Calculations with PET-OMat-S in UPET, one candidate at a time, should find which of 8 crystals of space group R3m has a maximum zone-centre phonon frequency without LO shift of 352 cm⁻¹ within 30 cm⁻¹.

We know the volume per atom of each candidate from earlier calculations, and the table shows these values.

```
candidate	volume per atom (Å³)
Cd2TeSe	33.066
AlFe4Pd2Bi	14.981
LiMn2NiSb2	18.139
SnC4	9.451
Ge3N2	14.169
Cr3PO7	11.999
CuSbS2	22.618
NiGeTeS	18.985
```

The choice follows a trend from earlier results for crystals of space group R3m: those with a larger volume per atom mostly have a lower maximum zone-centre phonon frequency without LO shift. For NiGeTeS, the first candidate, the calculated maximum zone-centre phonon frequency without LO shift is 204 cm⁻¹. Since the value is too low, we choose AlFe4Pd2Bi, with a smaller volume per atom of 14.981 Å³. The calculation gives 311 cm⁻¹. Joining the last two results by a straight line, we expect the target at a volume per atom of about 13.447 Å³. Ge3N2, at 14.169 Å³, lies nearest and gives 519 cm⁻¹. The search ends here without a match. The results so far, together with the rule that guides the search, place the wanted crystal at a volume per atom between 14.169 Å³ and 14.981 Å³, but none of the untried candidates falls in that range. The closest result is that of AlFe4Pd2Bi, at 311 cm⁻¹.